## Search over biaxial strain in the (0001) plane for a target mean nearest-neighbour distance in WMoS4 (P-6m2)

We search for the biaxial strain in the (0001) plane at which the mean nearest-neighbour distance of WMoS4 (P-6m2) reaches 2.415 Å within 0.002 Å, computing each run with PBE+D3(BJ) in GPAW 26.7.0. The setup permits runs at 0, +1.5, +3 and +4.5 %. No intermediate or further settings enter the calculation.

At 0 %, the first calculation yields 2.403 Å.

So far the value is too low. We know that stretching a crystal usually moves its atoms apart. The next run therefore uses +3 % and returns 2.425 Å.

A straight line through the last two runs reaches the target at about +1.6 %. The nearest available setting is +1.5 %, and it gives 2.414 Å.

With this result inside the tolerance around the target of 2.415 Å, the search concludes after three runs.